Of 12 crystals that contain tin, one with a mean nearest-neighbour distance of 2.60 Å, within 0.04 Å, is sought. Each candidate is calculated in turn with PBEsol in VASP. Known in advance, the mean atomic mass of every candidate:

```
candidate	mean atomic mass (u)
Si6GeSn5 (Cm)	69.6
Cu2PdSn (P2_1/m)	88.1
Hg3Pt3Sn2 (Pm)	178.1
HfSn3O8 (P-4m2)	55.2
TiCd2SnO6 (R3)	48.7
Si8GeSn (P1)	41.6
CsTlSnCl6 (F-43m)	74.3
SiGeSn2Se8 (Imm2)	80.8
V2Sn (I4/mmm)	73.5
CaSnS3 (P4mm)	51.0
CaHfCd2Sn4 (P4/mmm)	114.8
Cs2GeSnBr3Cl3 (Pmmm)	80.3
```

Earlier results for crystals that contain tin show that those with a higher mean atomic mass mostly have a larger mean nearest-neighbour distance. This guides the choice among the candidates.

1. Starting with Cs2GeSnBr3Cl3, the mean nearest-neighbour distance comes out as 2.93 Å.
2. Since the last result is too high, the next candidate has a lower mean atomic mass: Si8GeSn, at 41.6 u, giving 2.38 Å.
3. Linear estimate from the last two results: mean atomic mass about 57.1 u. Closest remaining candidate: HfSn3O8, at 55.2 u. Result: 2.04 Å.
4. Result for HfSn3O8: further from the target, against expectation from mean atomic mass. The search continues nonetheless. Since the last result is too low, the next candidate has a higher mean atomic mass: CsTlSnCl6, at 74.3 u, giving 2.70 Å.
5. The last two results, joined by a straight line, place the target near a mean atomic mass of 71.4 u. Si6GeSn5, with 69.6 u, comes nearest and gives 2.46 Å.
6. Since the last result is too low, the next candidate has a higher mean atomic mass: V2Sn, at 73.5 u, giving 2.62 Å.

The target is 2.60 Å, and this crystal meets it. Total: six runs.